This memo sets out a search for the strain along [111] under uniaxial stress giving Si (diamond) a maximum zone-centre phonon frequency without LO shift of 523 cm⁻¹ within 1 cm⁻¹, using r2SCAN calculations in VASP. Calculations can only be run at the following settings: -1, 0, +1 and +2 %.

At -1 % the result is 525 cm⁻¹. Because the first setting was at the edge of the range and its value was too high, the remaining settings all lie in one direction. +1 % follows and returns 517 cm⁻¹.

The target lies between the results at -1 % and +1 %, so the next run was at 0 %, between them. It gives 519 cm⁻¹. The bracketing settings -1 % and 0 % are neighbours, and neither brings the result within tolerance of the target, which is 523 cm⁻¹. Of the two, -1 % is closer, at 525 cm⁻¹. A linear fit between them meets the target at approximately -0.7 %.